## Search over strain along [100] under uniaxial stress for a target volume per atom in Ta8CN7 (Pm)

We want to know the strain along [100] under uniaxial stress at which Ta8CN7 (Pm) has a volume per atom of 12.87 Å³, to within 0.01 Å³. The runs below were done with PBEsol in VASP. Calculations are available only at the following settings: -3, -1.5, 0, +1.5 and +3 %.

At 0 %, the first run gives 12.80 Å³. Given that the value is too low and that stretching a crystal usually gives it more volume, the appropriate next setting is +3 %. It yields 12.93 Å³. From a linear estimate based on the last two runs, the target should lie at about +1.6 %. Running at +1.5 %, the closest available setting, gives 12.87 Å³. This meets the target within the tolerance. In total the search took three runs.